**Screening of crystals that contain selenium for a target band gap**

Which of 10 crystals that contain selenium has a band gap of 0.674 eV, within 0.100 eV? The band gap is calculated with HSE06 in PySCF, one candidate at a time. Relaxation of the crystal structures was done first, with PBEsol.

The mean atomic mass of the candidates, known in advance, is listed below.

```
candidate             mean atomic mass (u)
K2Se (antifluorite)                   52.4
Cd4Te2SeS (P3m1)                     102.0
HgSe (wurtzite)                      139.8
Pb4TeSeS2 (C2/m)                     137.4
Hg4SeS3 (P3m1)                       122.2
Zn2SeS (P3m1)                         60.4
Cd4Se3S (P-4m2)                       89.8
Rb2Se (antifluorite)                  83.3
Ge3TeSeS (Cm)                         76.1
CdHgSeS (R3m)                        106.0
```

The search is guided by a trend seen in earlier results for crystals that contain selenium: where the mean atomic mass is higher, the band gap is mostly smaller. For the first candidate, Rb2Se, the band gap comes out as 2.833 eV. This is too high, so the next candidate has a higher mean atomic mass: HgSe, at 139.8 u. It gives 0.000 eV. A linear estimate from the last two results points to a mean atomic mass of about 126.4 u. The closest remaining candidate is Hg4SeS3, at 122.2 u, which gives 0.000 eV. The value is too low. With a lower mean atomic mass of 106.0 u, CdHgSeS is next and gives 0.457 eV. The last two results, joined by a straight line, call for a mean atomic mass near 98.3 u. Among those left, Cd4Te2SeS (102.0 u) is closest. It gives 0.731 eV. At 0.731 eV, Cd4Te2SeS reaches the target of 0.674 eV, after five runs.